# Finding the pressure at which ZnSiN2 (R-3m) has a given lattice thermal conductivity at 300 K

Find the pressure for which the lattice thermal conductivity at 300 K of ZnSiN2 (R-3m) equals 16.13 W/(m K), within 0.20 W/(m K). The calculations use PBEsol and run in VASP. The allowed settings are 0, 2, 4, 6 and 8 GPa. We cannot run a calculation at any other setting.

At 0 GPa, the first calculation gives 12.62 W/(m K).

Step 2. The value from the first run is too low. That run used an end setting, so all remaining settings lie on one side of it. We take 2 GPa next. The result is 13.74 W/(m K).

A straight line through the last two runs reaches the target at about 6.3 GPa. The nearest setting available is 6 GPa. It gives 16.08 W/(m K).

That is within the tolerance, and no further run is needed.